Take Mg2GeSnO6 (R3). We change its pressure until the lattice parameter c is 13.779 Å, within 0.010 Å. The calculations are PBEsol, done in VASP. There are runs at 0, 2, 4 and 8 GPa. Those are the only settings we can use.

At 4 GPa, the first run gives 13.699 Å. Right now we are too low. From physics, pressure usually shortens the lattice parameters. So the next run should use 2 GPa. That run gives 13.774 Å. This is close enough to 13.779 Å. We are done, after two runs.